For In (Pm-3m), the aim is a pressure of 1.7 GPa, within 0.2 GPa. The question is what volume per atom gets there, and r2SCAN calculations in VASP answer it. Here the choice is restricted: a run can be set up at 24.814, 25.942, 26.686, 27.069, 28.14, 29.325 and 30.453 Å³, but nowhere else.

To begin with, a calculation at 29.325 Å³ yields -1.5 GPa.

It is well established that a smaller volume means a higher pressure. Given that the current value is too low, 28.14 Å³ is the natural next choice, and it yields 0.0 GPa.

Going by a straight line through the last two runs, the target should be near 26.80 Å³. The nearest setting, 26.686 Å³, produces 2.3 GPa.

A linear estimate puts the target at about 27.07 Å³. With 27.069 Å³ as the closest available setting, the calculation returns 1.7 GPa.

This lands close enough to the target of 1.7 GPa, and the search stops there.